**Search over share of Be replaced by Ru for a wanted longitudinal speed of sound of TiBe (CsCl type)**

At which share of Be replaced by Ru would the longitudinal speed of sound of TiBe (CsCl type) come to 7.81 km/s, within 0.06 km/s? This was determined by PBEsol calculations in VASP 6.6.1. The set of settings at which runs could be made was restricted to 0, 25, 50, 75 and 100 %.

At 75 %, the first run gave 6.80 km/s. As the value fell short of the target and one run could not show the direction, a second run was made at 100 %. It returned 6.66 km/s. The previous step moved away from the target, so the search turned to 50 %, on the other side. This gave 6.83 km/s. The direction was right but the distance too short, so 25 % was tried next and gave 7.23 km/s. The change was in the right direction but too small. A run further on, at 0 %, gave 7.80 km/s. This value was accepted as within the tolerance, which ended the search.